## Screening bismuth-doped crystals for a chosen substitution energy

Calculations with PBE in the unnamed plane-wave code, one candidate at a time, are to find which of 12 bismuth-doped crystals has a substitution energy of 2.44 eV within 0.10 eV. For each candidate the distance to the site's neighbours is known from earlier calculations and appears in the following table.

```
candidate     crystal structure                                                                 defect  mean distance to neighbours (Å)
Zn3Ag3Sn2                  Pmm2                                             Bi-doped, cell of 32 atoms                            3.194
ZrRuO4                     Cmmm                                             Bi-doped, cell of 24 atoms                            2.241
Mg4ZnHgSe2S4                 Cm                                             Bi-doped, cell of 24 atoms                            2.778
Zr7HfN8                    C2/m                                             Bi-doped, cell of 32 atoms                            2.415
Cd2GeSnO6                    R3                                             Bi-doped, cell of 40 atoms                            2.182
ZnSnAs2                   P-4m2                                             Bi-doped, cell of 32 atoms                            2.858
ZrHfGe2O8                   I-4                                             Bi-doped, cell of 24 atoms                            2.122
Ca3PbF8                  P4/mmm                                             Bi-doped, cell of 48 atoms                            2.524
Rb2MnS2                    Ibam                                             Bi-doped, cell of 30 atoms                            2.848
MnZn2Te3                   Imm2                                             Bi-doped, cell of 36 atoms                            2.748
SiGe4Sn3                     Cm                                             Bi-doped, cell of 32 atoms                            2.826
TaWMoN3                      R3  Bi-doped, +0.75% biaxial strain in the (0001) plane, cell of 24 atoms                            2.446
```

In bismuth-doped crystals, as earlier results show, the substitution energy mostly falls as the distance to the site's neighbours rises, being lower where the distance to the site's neighbours is larger, and the choice follows this.

The search starts with Bi-doped ZrHfGe2O8, which gives 3.47 eV. Since the result is too high, Bi-doped Cd2GeSnO6 is taken next, with its larger distance to the site's neighbours of 2.182 Å. It gives 2.52 eV. With this value inside the tolerance, the search is complete after two runs.